# Finding a crystal with a chosen longitudinal speed of sound among crystals that contain arsenic

Which of 12 crystals that contain arsenic has a longitudinal speed of sound of 7.03 km/s, within 0.10 km/s? To find out, we calculate the longitudinal speed of sound of one candidate after another with PET-OMat-S in UPET 0.3.1. Each candidate's mean atomic mass, which is known beforehand, is given below.

```
candidate             mean atomic mass (u)
Al4SbAs3 (P-43m)                      56.8
Mn3Pd3AsP2 (P-6)                      69.0
GaIn3BiAs3 (Amm2)                    106.0
In8AsN7 (Fmm2)                        68.2
B6As2PN3 (P31m)                       24.0
MgCdGe2As4 (I-4)                      72.7
Ta2NbAsO10 (Cm)                       49.3
Ru3OsAs8 (C2/m)                       91.1
Al2Ga3Sb3AsP (Cm)                     73.4
Al2GaAsN2 (Imm2)                      37.8
Al5Ga2InAs2N6 (Imm2)                  38.9
AlIn5As4P2 (Pmm2)                     80.2
```

In earlier results for crystals that contain arsenic, crystals with a higher mean atomic mass were mostly found to have a lower longitudinal speed of sound. This is taken into account when selecting the next candidate.

The first candidate is B6As2PN3, and its longitudinal speed of sound comes out as 9.04 km/s. To bring the value down, we go to a higher mean atomic mass. The candidate Al4SbAs3, at 56.8 u, gives 5.40 km/s. From a linear estimate through the last two results, the target lies near a mean atomic mass of 42.1 u. The closest remaining candidate is Al5Ga2InAs2N6, at 38.9 u, which gives 6.58 km/s. Following a straight line through the last two results, the target should lie near a mean atomic mass of 32.1 u. The closest remaining candidate, Al2GaAsN2 at 37.8 u, gives 7.04 km/s. Since this is within the tolerance of the target, no further crystals need to be examined.